The task is to find which of 10 films that contain potassium has an ionisation energy of 6.41 eV, give or take 0.10 eV. Each candidate is calculated in turn with r2SCAN, using VASP 6.6.1.

Here is the mean nearest-neighbour distance for each candidate, as found in earlier calculations.

| candidate | crystal structure | film | mean nearest-neighbour distance (Å) |
|---|---|---|---|
| KSnAs(10-10) | P6_3mc | 3.6 Å | 2.7958 |
| KTcO4(001) | I4_1/a | 6.3 Å | 1.8866 |
| K2PtSi2(11-20) | P-3m1 | 5.7 Å | 2.6059 |
| RbKIBr(110) | P4/mmm | 10.4 Å | 3.4633 |
| K2S3(100) | Cmc2_1 | 7.2 Å | 2.4925 |
| KYS2(11-20) | R-3m | 8.1 Å | 2.7616 |
| K2S(111) | antifluorite | 4.3 Å | 3.2081 |
| KIO3(11-20) | R3m | 6.2 Å | 1.9874 |
| KNaTe(001) | Pnma | 18.5 Å | 3.2083 |
| KNO3(11-20) | R3m | 11.0 Å | 1.5593 |

Among films that contain potassium, a larger mean nearest-neighbour distance has mostly gone together with a lower ionisation energy in earlier results, and the search makes use of this. First in line is KNaTe(001), with a result of 3.66 eV. Since the value falls short, the search moves to KIO3(11-20), whose mean nearest-neighbour distance of 1.9874 Å is smaller. It gives 6.48 eV. The search stops at KIO3(11-20), whose result of 6.48 eV meets the target, after two runs.